The question here is at which pressure the band gap of SiGe (P3m1) reaches 0.345 eV, within 0.004 eV. We'll answer it with PBEsol calculations in the unnamed plane-wave code. Keep in mind that the choices are 0, 1.5, 3, 4.5 and 6 GPa. We can't do a run at any other setting.

At 0 GPa, the result is 0.383 eV. Here the first run already used the outermost setting and landed too high. With only one side left to try, we take 1.5 GPa, and the result is 0.363 eV. If you draw a straight line through the last two points, it reaches the target near 2.9 GPa. So we go to 3 GPa, the closest available, and get 0.343 eV. So we're within the tolerance, and that ends the search.

The table below lists every run described so far, in the order it was made.

```
pressure (GPa)  band gap (eV)
0                       0.383
1.5                     0.363
3                       0.343
```